**Finding the strain along [0001] under uniaxial stress that gives Bi2TeSe2 (R-3m) a chosen reflectance at 589 nm**

Suppose we want the reflectance at 589 nm of Bi2TeSe2 (R-3m) to be 54.9 %, within 0.1 %. At which strain along [0001] under uniaxial stress does this happen? We find out through calculations with r2SCAN+D3(BJ) (shifted to the HSEsol gap), run in VASP 6.6.1. Only 0, +1.2, +2.4 and +3.6 % are available as settings for the runs, and any answer must be chosen from among them.

We begin with a first run at 0 %, which gives 55.6 %.

Since the first run sat at the edge of the available settings and its value was too high, all remaining candidates lie on one side. Of these, +2.4 % comes next, and it gives 54.9 %. That result is close enough to the target, 54.9 %, and the search ends after two runs.